Out of 15 crystals of three elements, one is sought whose band gap equals 3.045 eV within 0.200 eV. The band gap is computed candidate by candidate with vdW-DF-cx in SIESTA. The geometries used here come from an earlier relaxation with PBE.

The table below lists the candidates together with their mean atomic mass, which is already known.

| candidate | mean atomic mass (u) |
|---|---|
| Co5NiRu (Cm) | 64.9 |
| Ga3InN4 (Pc) | 47.5 |
| SrPbO3 (Imma) | 68.6 |
| RbMgF3 (cubic perovskite) | 33.4 |
| MgSiN2 (I-42d) | 20.1 |
| Ge2Sb2Te5 (Cm) | 114.1 |
| CaMnSe3 (I4/mcm) | 66.4 |
| CaMnO3 (I4/mcm) | 28.6 |
| ScBO3 (R-3c) | 20.8 |
| AlCu2Pt (Cmmm) | 87.3 |
| ZrTi3O8 (C222) | 30.2 |
| Zr3Ta3Sb4 (Amm2) | 130.4 |
| GeSn2Te3 (P-3m1) | 115.5 |
| Sc5InN6 (Cmmm) | 35.3 |
| ScTaGe4 (F222) | 86.1 |

Among crystals of three elements, a higher mean atomic mass mostly goes with a smaller value of the band gap, according to earlier results. The search uses this relation. The search starts with Sc5InN6, which gives 0.357 eV. Since the result is too low, a candidate with a lower mean atomic mass is chosen. ScBO3 has a mean atomic mass of 20.8 u and gives 4.141 eV. A linear estimate based on the two most recent results suggests a mean atomic mass of about 25.0 u. The nearest remaining crystal is CaMnO3, whose mean atomic mass is 28.6 u. It gives 0.434 eV. The search ends without a match. The results so far and the rule that guided the search put the mean atomic mass of the wanted crystal between 20.8 u and 28.6 u. None of the untried candidates falls in that range. The closest result was that of ScBO3, at 4.141 eV.